A crystal with a target Debye temperature among crystals that contain copper

To find which of 9 crystals that contain copper reaches a Debye temperature of 333.07 K (within 9.00 K), I ran PET-OMat-S in UPET on one candidate after another.

The mean atomic mass is already known for every candidate, as listed below.

```
candidate    structure  mean atomic mass (u)
AlCu3Pt            R3m                  82.5
Al3CoNiCu         P3m1                  43.7
Ti3Cu7Mo3          R3m                  67.4
CdCuSe2            R3m                  83.5
Al2Co5Cu3           Pm                  53.9
NiCu5Sn2            Pm                  76.7
In3Cu2Au2Sn       Pmm2                 123.0
AlCu12Sn3        P-6m2                  71.6
CoCu              Pmmn                  61.2
```

In earlier results for crystals that contain copper, the ones with a higher mean atomic mass mostly had a lower Debye temperature, which is what I used here. For CoCu, my first candidate, the Debye temperature is 407.90 K. Since the value is too high, the next choice is NiCu5Sn2, whose mean atomic mass is higher at 76.7 u. The result is 310.92 K. Fitting a straight line to the last two results, the target should be at a mean atomic mass of roughly 73.2 u. The closest remaining candidate is AlCu12Sn3 (71.6 u), which gives 308.70 K. That result for AlCu12Sn3 goes against the trend, so the mean atomic mass alone doesn't decide it. I continued from this point. To bring the value up, Ti3Cu7Mo3 is chosen for its lower mean atomic mass (67.4 u). Result: 331.90 K. This is the one, and the search ends here.